### Finding the strain along [100] under uniaxial stress that gives Fe5CoNi2B8 (Pm) the wanted volume per atom

The task is to find the strain along [100] under uniaxial stress that brings the volume per atom of Fe5CoNi2B8 (Pm) to 7.759 Å³, within 0.006 Å³, using MACE-MPA-0 in MACE. Here the choice is fixed in advance: a run is possible at -2, -1, 0, +1 and +2 % and at no other setting.

First we try 0 %, which gives 7.820 Å³.

We are too high at this point. The physics helps here: stretching a crystal usually gives it more volume. So we move to −1 %, and that gives 7.788 Å³.

A straight line through the last two runs hits the target at about −1.9 %. The nearest available setting is −2 %, and there we get 7.755 Å³.

That is within the tolerance, so we stop.